From a set of 12 crystals of two elements, a crystal with a maximum zone-centre phonon frequency without LO shift of 178.8 cm⁻¹ is sought, with a tolerance of 30.0 cm⁻¹. The maximum zone-centre phonon frequency without LO shift is computed for one candidate at a time using PBEsol+D3(BJ) in VASP. For all candidates, the mean nearest-neighbour distance has already been calculated. The values are collected below.

| candidate | mean nearest-neighbour distance (Å) |
|---|---|
| RbBr (CsCl type) | 3.448 |
| GaP (zinc blende) | 2.334 |
| CaO (rock salt) | 2.361 |
| La2O3 (P-3m1) | 2.403 |
| Al2O3 (R-3c) | 1.852 |
| AlP (wurtzite) | 2.348 |
| InP (zinc blende) | 2.522 |
| BN (wurtzite) | 1.554 |
| K2Te (antifluorite) | 3.433 |
| CdS (zinc blende) | 2.504 |
| InSb (wurtzite) | 2.788 |
| AlSb (zinc blende) | 2.644 |

Earlier results for crystals of two elements show that those with a larger mean nearest-neighbour distance mostly have a lower maximum zone-centre phonon frequency without LO shift. This relation is used to guide the choice of candidates. The first calculation is carried out for CaO and yields a maximum zone-centre phonon frequency without LO shift of 292.9 cm⁻¹. The value lies above the target. The search therefore moves to InP, whose mean nearest-neighbour distance of 2.522 Å is larger, and obtains 306.4 cm⁻¹. The result for InP moved away from the target, contrary to the rule of thumb, which shows that the mean nearest-neighbour distance is not the only factor. The search continues. As the result is too high, a candidate with a larger mean nearest-neighbour distance is taken next. For InSb (2.788 Å), the calculation gives 182.9 cm⁻¹. The calculation for InSb yields 182.9 cm⁻¹, which is within the tolerance. This concludes the search after three runs.